A search among indium-doped crystals for a chosen substitution energy

To find a crystal among 12 indium-doped crystals with a substitution energy of 5.5 eV, within 0.1 eV, the candidates were calculated one by one with PBEsol, using GPAW 26.7.0. Earlier calculations had provided the change in volume per atom for every candidate. These values are given in the following table.

```
candidate     crystal structure                                                               defect  change in volume (%)
TiSi                       Cmmm  In-doped, +0.8% biaxial strain in the (010) plane, cell of 32 atoms                  1.53
CdSnSe2                  P4/mmm                                           In-doped, cell of 32 atoms                  0.67
Si6GeSn                   P-42m                                           In-doped, cell of 32 atoms                 -0.09
Cs2SnI6                   Fm-3m                                           In-doped, cell of 36 atoms                 -0.15
Cu3Ge                     P-6m2                                           In-doped, cell of 36 atoms                  1.48
GaAl3As4                  P-43m                                           In-doped, cell of 32 atoms                  1.18
Si7Sn                      P3m1                                           In-doped, cell of 32 atoms                  1.65
SiPbC2                    P-4m2                                           In-doped, cell of 32 atoms                 -0.64
MnGeO3                      R-3                                           In-doped, cell of 40 atoms                  1.01
CsGeBr3                     R3m                                           In-doped, cell of 35 atoms                  0.30
Sn4Pb2Te3Se3               P2/m                                           In-doped, cell of 24 atoms                 -0.53
SiC3                       P3m1                                           In-doped, cell of 36 atoms                  2.67
```

For indium-doped crystals, a larger change in volume per atom had mostly coincided with a higher substitution energy in earlier results, so candidates were selected with this in mind. The calculation for In-doped Si7Sn, the first candidate, gave 0.9 eV. As the result lay below the target, In-doped SiC3 was taken next for its larger change in volume per atom of 2.67 %, and it gave 5.5 eV. With this result the crystal being looked for had been found, after two runs.